Here the task was to find, among 10 crystals of space group P6_3/mmc that contain oxygen, a crystal with a net spin moment per atom of 0.210 μB (tolerance 0.030 μB). We worked through them one by one with PBEsol calculations in Quantum ESPRESSO.

The table below gave the volume per atom for every candidate, taken from earlier calculations.

| candidate | volume per atom (Å³) |
|---|---|
| YFeO3 | 12.197 |
| NiO | 10.002 |
| MnSbO3 | 12.813 |
| MnAgO2 | 11.286 |
| NiAgO2 | 11.117 |
| SrMnO3 | 12.141 |
| Ga2Cu4O7 | 10.852 |
| VCuO2 | 9.890 |
| ScMnO3 | 10.883 |
| BaCoO3 | 12.834 |

Earlier work on crystals of space group P6_3/mmc that contain oxygen had shown that a larger volume per atom mostly meant a larger net spin moment per atom, so we chose accordingly.

1. The first candidate was YFeO3, and its net spin moment per atom came out as 0.830 μB.
2. Since the result was above the target, we moved to a smaller volume per atom and took NiO (10.002 Å³), which gave 0.166 μB.
3. The value was too low. Next came Ga2Cu4O7, a crystal with a larger volume per atom (10.852 Å³), and it gave 0.224 μB.

So this was the crystal we had been looking for.